Target: a band gap of 3.34 eV, within 0.10 eV, among 11 crystals of space group I4_1/a that contain oxygen. Each candidate is calculated in turn with PBE in CP2K.

Known values of the formation energy, from earlier calculations, are as follows.

| candidate | formation energy (eV/atom) |
|---|---|
| LaNbO4 | -3.130 |
| LiIO4 | -0.414 |
| NiCu2O4 | -0.538 |
| TaBiO4 | -2.145 |
| BiAsO4 | -1.153 |
| ScNbO4 | -3.033 |
| KIO4 | -0.515 |
| CaWO4 | -2.723 |
| YVO4 | -2.992 |
| CaNi2O4 | -1.383 |
| BaTeO4 | -1.565 |

As earlier results for crystals of space group I4_1/a that contain oxygen show, a higher formation energy usually means a smaller band gap. Candidates are chosen with this in mind. A first calculation for LiIO4 returns 2.25 eV. Too low. Moving to a lower formation energy, the next candidate is BiAsO4 (-1.153 eV/atom), which gives 2.50 eV. That is too low, so a crystal with a lower formation energy is next: TaBiO4, with a formation energy of -2.145 eV/atom. It gives 3.39 eV. That matches the target of 3.34 eV, and the search ends after three runs.